Identifying a crystal of suitable bulk modulus among crystals of space group C2/m

Which of 9 crystals of space group C2/m has a bulk modulus of 184.9 GPa, within 7.0 GPa? The bulk modulus is calculated with PET-MAD-S 1.6 in UPET for one candidate at a time.

Earlier calculations provide the mean nearest-neighbour distance for all candidates. These values are collected below.

```json
[
  {"candidate": "YScN2", "mean nearest-neighbour distance (Å)": 2.2853},
  {"candidate": "AlGaSe3", "mean nearest-neighbour distance (Å)": 2.4338},
  {"candidate": "Ba4P2ClF", "mean nearest-neighbour distance (Å)": 3.1703},
  {"candidate": "ScBP2", "mean nearest-neighbour distance (Å)": 2.0801},
  {"candidate": "WMoB8", "mean nearest-neighbour distance (Å)": 1.8716},
  {"candidate": "Zr3HfN4", "mean nearest-neighbour distance (Å)": 2.2695},
  {"candidate": "LuZrAu4", "mean nearest-neighbour distance (Å)": 2.9208},
  {"candidate": "Zr8CN7", "mean nearest-neighbour distance (Å)": 2.2934},
  {"candidate": "Ta3NbC4", "mean nearest-neighbour distance (Å)": 2.2236}
]
```

Within crystals of space group C2/m, earlier results link a larger mean nearest-neighbour distance to a smaller value of bulk modulus in most cases. The candidates are chosen accordingly. First, YScN2 is calculated, giving a bulk modulus of 159.3 GPa. Because the result is too low, Ta3NbC4 is calculated next. Its mean nearest-neighbour distance of 2.2236 Å is smaller, and it yields 248.1 GPa. The result lies above the target. The search therefore moves to Zr3HfN4, whose mean nearest-neighbour distance is larger at 2.2695 Å, and obtains 210.3 GPa. After three runs, the search is closed without a result. The rule used to guide it, combined with the values found, requires a mean nearest-neighbour distance between 2.2695 Å and 2.2853 Å, and none of the candidates not yet tried lies in that range. Of the crystals computed, Zr3HfN4 came closest, with 210.3 GPa.